Goal: among 10 crystals that contain iron, find one whose density of states near the Fermi level is 0.7 states/eV per atom within 0.1 states/eV per atom. Method: PBE calculations in Quantum ESPRESSO, one candidate after another. We already know the mean atomic mass of each candidate. These values are listed here.

| candidate | structure | mean atomic mass (u) |
|---|---|---|
| CrFeBAs | Pmn2_1 | 48 |
| CaFeCoP2 | I-4m2 | 43 |
| MnFeNi3Pd3 | Amm2 | 76 |
| CrFeNi3Pt3 | P-4m2 | 109 |
| CrFeAs | P-62m | 61 |
| LaFeAsO | P4/nmm | 71 |
| Fe2SeI2O | P4mm | 77 |
| LiFeH4 | Cmmm | 11 |
| La2VFeO6 | P4/mmm | 48 |
| Fe2Co2N | P4/mmm | 49 |

Earlier results for crystals that contain iron show that those with a higher mean atomic mass mostly have a higher density of states near the Fermi level. This rule guides the choice of the next candidate. The first candidate is Fe2SeI2O. Its density of states near the Fermi level comes out as 1.0 states/eV per atom. The value exceeds the target, so a crystal with a lower mean atomic mass comes next. For CrFeBAs, with 48 u, the result is 0.8 states/eV per atom. This matches the target of 0.7 states/eV per atom within the tolerance, so this crystal is the one we are looking for.